# Search among crystals that contain oxygen for a target effective electron mass

To identify which of 10 crystals that contain oxygen had an effective electron mass of 0.19 mₑ within 0.03 mₑ, the candidates were calculated individually with PBE in CP2K 2026.2. Before these calculations, the structures were relaxed with PBEsol. Values of the band gap for each candidate were available from earlier calculations and are listed in the following table.

```
candidate      structure  band gap (eV)
TiSiO4             F-43m           4.05
LiTa2AgO6            R32           2.12
MgIn4CdO8          F-43m           1.42
LaYScAlO6            I-4           3.50
MgAlInO4             R3m           2.64
HfSiGe4Sn2O16         P1           3.06
MgSc2O4           spinel           3.94
KLaZrHfO6          F-43m           2.90
ZrTiGePbO6          Pmm2           1.76
MgCdSn2O6         Pmn2_1           1.54
```

For crystals that contain oxygen, previous results indicated that the band gap and the effective electron mass mostly rose together, those with a larger band gap having a larger effective electron mass. This informed the selection.

1. The search began with LaYScAlO6, which gave an effective electron mass of 0.73 mₑ.
2. As the value exceeded the target, the next candidate was HfSiGe4Sn2O16, whose band gap was smaller at 3.06 eV. The result was 0.58 mₑ.
3. By a linear estimate from the two latest results, the target corresponds to a band gap of about 1.92 eV. The closest remaining candidate, ZrTiGePbO6 at 1.76 eV, yielded 0.41 mₑ.
4. The value lay above the target, so the search moved to a smaller band gap. For MgCdSn2O6, with 1.54 eV, the calculation gave 0.20 mₑ.

This crystal matched the target of 0.19 mₑ, and the search ended after four runs.